## Worked exercise: screening crystals that contain oxygen for a given Young's modulus

Out of 13 crystals that contain oxygen, the aim was to find one with a Young's modulus of 203 GPa, allowing 10 GPa. Candidates were calculated one after another with PBEsol in the unnamed code.

From earlier calculations, the formation energy was available for all candidates, as shown here.

```
candidate            structure  formation energy (eV/atom)
Li2TiWO6                  P4/m                      −2.436
Li2PbO2             P2_12_12_1                      −1.500
LiNb2O5                   Cmmm                      −2.506
Sr2ZrHfO6               P4/mmm                      −3.351
TiVO4                     Pnc2                      −2.742
ScAlO3        cubic perovskite                      −2.941
LuAl2GaO6                   R3                      −2.851
CaMg2ZnCd2O6                Cm                      −1.921
ZrTiO2                    P321                      −2.712
Ba2Ca3As2O2             I4/mmm                      −1.826
Y3GaO                    Pm-3m                      −1.506
SrZn2O3                   Immm                      −1.893
Li2ScInO4                I-4m2                      −2.403
```

Earlier data on crystals that contain oxygen showed a higher formation energy mostly paired with a lower Young's modulus. The next candidate was chosen with this in mind.

We began with Li2ScInO4 and obtained 157 GPa. Since the value was below the target, the search moved to a lower formation energy with ZrTiO2, at −2.712 eV/atom, which gave 321 GPa. Treating the last two results as lying on a straight line suggested a formation energy of about −2.490 eV/atom, so LiNb2O5, with −2.506 eV/atom, was calculated next, yielding 207 GPa. The value was close enough to 203 GPa, and the search stopped with this crystal.